## Thickness of a film with (11-20) faces required for a target electron affinity in AlN (wurtzite)

Calculations with AM05 in SIESTA 5.4.2 are used to find the thickness of a film with (11-20) faces at which AlN (wurtzite) has an electron affinity of 2.98 eV, within 0.03 eV. Calculations can be carried out at 4.7, 6.3, 7.8 and 9.4 Å and at no other settings.

A value of 2.75 eV results from the initial run at 9.4 Å. The first run was made at one end of the available settings, and its value was too low. Only settings on one side remain, so 7.8 Å was run next. It gave 2.84 eV. The change was in the right direction but too small. A further step to 6.3 Å is made and gives 2.97 eV. This lies within the tolerance of the target, and the search is stopped here.

All runs described above are listed below in the order in which they were made.

```
thickness (Å)  electron affinity (eV)
9.4                              2.75
7.8                              2.84
6.3                              2.97
```